### A search among films with (100) faces for a given minimum direct gap

The search covers 11 films with (100) faces, with a target minimum direct gap of 1.056 eV and a tolerance of 0.200 eV. The minimum direct gap of one candidate at a time is calculated with PBE in GPAW 26.7.0.

Values of mean nearest-neighbour distance for all candidates are available from previous calculations:

| candidate | crystal structure | film | mean nearest-neighbour distance (Å) |
|---|---|---|---|
| Pb6SeS5(100) | C2/m | 19.2 Å | 2.871 |
| Al2GaP3(100) | I-4m2 | 5.8 Å | 2.364 |
| Cs2Se3(100) | Cmc2_1 | 4.1 Å | 2.814 |
| Ga3SbAs2(100) | I-4m2 | 8.4 Å | 2.519 |
| CsNa2BO3(100) | Pmmn | 5.9 Å | 1.846 |
| In2AsP(100) | Pmn2_1 | 6.4 Å | 2.587 |
| LiBeP(100) | P4/nmm | 9.0 Å | 2.288 |
| CaPbO2(100) | Pmma | 4.9 Å | 2.241 |
| BaClF(100) | P4/nmm | 11.1 Å | 2.796 |
| SiO2(100) | – | 8 Å, O at the surface | 1.638 |
| RbAlF4(100) | P4/mbm | 7.8 Å | 1.975 |

Earlier results for films with (100) faces show that a larger mean nearest-neighbour distance mostly comes with a smaller minimum direct gap. This trend guides the choice of candidates.

The calculation for RbAlF4(100), chosen first, gives a minimum direct gap of 5.858 eV.

Too high. Moving to a larger mean nearest-neighbour distance, the next candidate is Cs2Se3(100) (2.814 Å), with a result of 1.499 eV.

The value lies above the target, so Pb6SeS5(100), whose mean nearest-neighbour distance is larger at 2.871 Å, is calculated next. It gives 0.180 eV.

Outcome of the screening: no match. Expected range of mean nearest-neighbour distance, from the results and the search rule: 2.814 Å to 2.871 Å. Untried candidates in that range: none. Closest computed value: 1.499 eV, for Cs2Se3(100).